# Lattice parameter a of Zn2Cd2SeS3 (P3m1) as a function of share of Se replaced by Te, and where it meets the target

We want to know at which share of Se replaced by Te the lattice parameter a of Zn2Cd2SeS3 (P3m1) comes to 4.054 Å, give or take 0.004 Å. The calculations were done with PBEsol in VASP. Keep in mind that we can run it at 0, 33.3, 66.7 and 100 %, and at no other setting.

The first run was at 100 %, with a result of 4.081 Å. The first run was at one end of the available settings, and its result came out too high. That leaves only the settings on one side, so the next run used 33.3 %, which gives 4.023 Å. The linear estimate from the two latest runs is about 69 %. At 66.7 %, the nearest setting available, the result was 4.052 Å. This result is close enough to 4.054 Å, so no further runs are needed. The search took three runs in total.